**Effect of biaxial strain in the (100) plane on the mean nearest-neighbour distance of CaSO4 (Cmcm)**

Target: a mean nearest-neighbour distance of 1.633 Å for CaSO4 (Cmcm), within 0.001 Å. Setting varied: biaxial strain in the (100) plane. Method: PBEsol in VASP. Only the settings -0.5, 0, +0.5 and +1 % can be used here, so any value in between has to be judged from these runs.

At 0 %, the result is 1.627 Å. At this point the result is too low. It is known that stretching a crystal usually moves its atoms apart. Following that, the next run uses +1 %, and the value there is 1.633 Å. This is acceptably close to the target of 1.633 Å, so the search is complete.